We calculate the density of MgCd2S3 (P6_3mc) with PBE in VASP 6.6.1 at several values of the pressure, and stop when it reaches 4.14 g/cm³ within 0.02 g/cm³. At present the workflow accepts just the settings 0, 1.5, 3, 4.5 and 6 GPa.

Our first run uses 4.5 GPa and returns 4.09 g/cm³.

The current value is too low, and pressure raises the density. The next run therefore uses 6 GPa and returns 4.17 g/cm³.

Neither 4.5 GPa nor 6 GPa reaches the tolerance, although 4.14 g/cm³ lies between their results. The search therefore stops with 6 GPa as the nearest setting, giving 4.17 g/cm³, and estimates by a straight line that the target falls at about 5.4 GPa.